**Finding the share of Sn replaced by Sb that gives SnO (P4/nmm) a chosen lattice parameter a**

We want the share of Sn replaced by Sb that brings the lattice parameter a of SnO (P4/nmm) to 3.8468 Å. A deviation of up to 0.0020 Å is accepted. The runs use rev-vdW-DF2, in VASP 6.6.1. The available settings are 0, 6.25, 12.5 and 25 %. No others can be run.

We start at 25 %. The result is 3.8099 Å. The first setting was the outermost one available. Its value was too low. So the remaining choices all lie on one side. We try 12.5 % next and obtain 3.8256 Å. Closer, but not there yet. Going further, to 6.25 %, gives 3.8356 Å. The value moved towards the target but did not reach it. So we carry on to 0 %. It gives 3.8457 Å. The target is met, so the search finishes.